### Formation energy across crystals that contain niobium: locating a wanted value

Which of 14 crystals that contain niobium has a formation energy of −0.18 eV/atom, within 0.03 eV/atom? We answer this by calculating the formation energy with PBE+D3(BJ) in VASP, one candidate after the other. The following table gives the mean nearest-neighbour distance for each candidate, as obtained in earlier calculations.

| candidate | structure | mean nearest-neighbour distance (Å) |
|---|---|---|
| NbFeTe3 | P2_1/m | 2.6494 |
| NbS2 | P6_3mc | 2.4669 |
| NbReSn2S8 | Pmm2 | 2.4613 |
| NbSn2S6 | P-3m1 | 2.5399 |
| NbMoS4 | P-6m2 | 2.4315 |
| NbW3Se7S | P3m1 | 2.5290 |
| NbSbF8 | C2/m | 1.9786 |
| NbWS4 | Cm | 2.4173 |
| NbMo3Se8 | Pmm2 | 2.5382 |
| Ti2NbSe6 | C2/m | 2.5502 |
| NbBiTe4 | Pmn2_1 | 2.8258 |
| NbRe3Se2S6 | P3m1 | 2.4273 |
| TiNbMo2S8 | P3m1 | 2.4192 |
| NbPCl | R3m | 2.4960 |

To choose the next candidate, the workflow relies on earlier results for crystals that contain niobium: in these, a larger mean nearest-neighbour distance mostly comes with a higher formation energy.

The search begins with NbReSn2S8, whose formation energy is −0.46 eV/atom.

That is too low, so the next candidate has a larger mean nearest-neighbour distance: NbSn2S6, with 2.5399 Å. It gives −0.69 eV/atom.

The result for NbSn2S6 does not follow the rule of thumb and moves away from the target. We keep in mind that the mean nearest-neighbour distance is not the only factor and go on. Since the value is too low, we pick NbFeTe3, whose mean nearest-neighbour distance is larger at 2.6494 Å. The calculation gives −0.29 eV/atom.

Too low, so we choose a larger mean nearest-neighbour distance. The next candidate is NbBiTe4 (2.8258 Å), which gives −0.18 eV/atom.

That settles it after four runs: this crystal is the one we were looking for.